We determine the share of Bi replaced by Sb at which the density of YBi2BrO4 (P4/mmm) reaches 7.4 g/cm³ to within 0.1 g/cm³, using r2SCAN calculations performed with the unnamed plane-wave code. Runs could be performed exclusively at 0, 25, 50, 75 and 100 %, and no intermediate settings were considered.

A first calculation is made at 100 %, giving 6.1 g/cm³. A result that is too low at the outermost setting leaves only one direction open. The subsequent run therefore used 75 %, for which the value was 6.5 g/cm³. A linear estimate from the last two runs gives about 19 %. The nearest setting that can be used is 25 %, yielding 7.4 g/cm³. The value thus meets the target of 7.4 g/cm³ within the stated tolerance, and the search ends here after three runs.